The aim was to find, among 12 crystals that contain magnesium, a crystal whose formation energy is −1.135 eV/atom to within 0.090 eV/atom. Each candidate was calculated separately using r2SCAN in the unnamed code. For each candidate, the mean nearest-neighbour distance from earlier calculations is as follows.

| candidate | structure | mean nearest-neighbour distance (Å) |
|---|---|---|
| MgO | Pm-3n | 1.971 |
| Mg5HgSe2S4 | Cm | 2.483 |
| MgZn3O4 | R-3m | 2.120 |
| Mg2Zn2CdS5 | I-4m2 | 2.398 |
| MgSnO3 | Cmcm | 2.060 |
| MgCdSe2 | I-42d | 2.594 |
| MgScAu2 | Heusler | 2.879 |
| Mg4Se3S5 | P1 | 2.329 |
| MgTaVO6 | Amm2 | 1.791 |
| MgZn4S4O | Imm2 | 2.195 |
| MgAg3 | P6_3/mmc | 2.909 |
| Ba4Mg2In2SiGe3 | Fmm2 | 2.977 |

As a guide, earlier results for crystals that contain magnesium suggest that a larger mean nearest-neighbour distance usually goes with a higher formation energy, and candidates are chosen on that basis.

The first candidate is MgScAu2, with a calculated formation energy of −0.790 eV/atom. That is too high, so the next candidate should have a smaller mean nearest-neighbour distance: MgCdSe2, at 2.594 Å. It gave −1.114 eV/atom. The result agrees with −1.135 eV/atom, which identifies this crystal as the one sought.